A crystal with a degree of spin polarisation near the Fermi level of 42.18 % (tolerance 2.00 %) is sought among 10 crystals of space group P4/mmm. Each candidate is calculated in turn, using optB86b-vdW in VASP 6.6.1. Relaxation of the structures had been done with PBE in advance. Known mean atomic masses of the candidates:

```
candidate  mean atomic mass (u)
Co2Pt3Rh                 134.34
Ba2MnHgS4                 82.30
Al2CoIr                   76.28
BaSrRu2O6                 52.31
MnCoNi6                   58.25
RbLaRu2O6                 52.25
Al2FeRu                   52.72
NbRuPb2O6                 70.44
Al2CoNi                   42.90
Al2CoRh                   53.95
```

The selection was guided by earlier results for crystals of space group P4/mmm, according to which those with a higher mean atomic mass mostly have a higher degree of spin polarisation near the Fermi level.

Ba2MnHgS4 is calculated first: 71.05 %. This is too high, so a crystal with a lower mean atomic mass is taken next: RbLaRu2O6, with 52.25 u. It gives 8.93 %. From a straight line through the latest two points, a mean atomic mass of about 68.33 u is expected. NbRuPb2O6 (70.44 u) is calculated next: 42.58 %. With this result the search ends, since this crystal is the one being looked for.